The question was at which share of Nb replaced by W Nb (bcc) would have a lattice parameter a of 3.1748 Å, to within 0.0060 Å. Calculations with PBEsol in Quantum ESPRESSO were used to answer it. We were able to run the calculations at 0, 25, 50, 75 and 100 % and at no other settings.

A first run was made at 50 %. It gave 3.2041 Å. The value was above the target. Since one run could not show the direction, a second run was made at 25 %, which gave 3.2321 Å.

A linear estimate from the last two runs put the target at about 76 %. The closest setting available was 75 %, and the run there gave 3.1762 Å. This was within the tolerance of the target, so the search ended.